Finding the strain along [0001] under uniaxial stress that gives Si2Ge (P3m1) a chosen band gap

We seek the strain along [0001] under uniaxial stress at which Si2Ge (P3m1) has a band gap of 1.00 eV, to within 0.02 eV, and we use r2SCANh in VASP to find it. The crystal structures used here come from an earlier relaxation with PBEsol. Our calculations admit no settings other than -3, -2, -1 and 0 %.

The first run, at −1 %, gives 1.13 eV. This value is too high, and one run does not tell us which way to go, so we add a second run at −2 %. It gives 1.01 eV. This meets the target 1.00 eV within the tolerance and ends the search after two runs.